# Adjustment of the strain along [100] under uniaxial stress to reach a chosen transverse strain for Mn3Pt (P-4m2)

Target: a transverse strain of 0.6 % for Mn3Pt (P-4m2), within 0.1 %. The setting varied is strain along [100] under uniaxial stress, and each run is carried out with PBEsol in VASP. The workflow supports runs at the following settings only: -1.6, -0.8, +0.8 and +1.6 %.

A first calculation at +1.6 % returns -0.4 %.

Because a crystal that is stretched in one direction usually shrinks across it and the current value is too low, the workflow selects -0.8 % as the next setting. It returns 0.3 %.

A straight line through the last two runs reaches the target at about -1.83 %. The nearest available setting is -1.6 %, which gives 0.6 %.

This meets the target of 0.6 % within the tolerance, which concludes the search.